## Finding the biaxial strain in the (001) plane at which LaAlO3 (cubic perovskite) reaches a given in-plane stress

The target is an in-plane stress of 6.51 GPa for LaAlO3 (cubic perovskite), within 0.70 GPa, and the setting to find is the biaxial strain in the (001) plane. The runs used PBE in Quantum ESPRESSO 7.5. We can only run the calculations at -2, -1, +1 and +2 %.

The first setting is +1 %. The result is 3.46 GPa. The value so far is too low. Since more stretching needs more tensile stress, the next run was +2 %, which gave 6.57 GPa.

This lies within the tolerance of the target, which ends the search. An interpolation between the runs places exactly 6.51 GPa at about +1.98 %.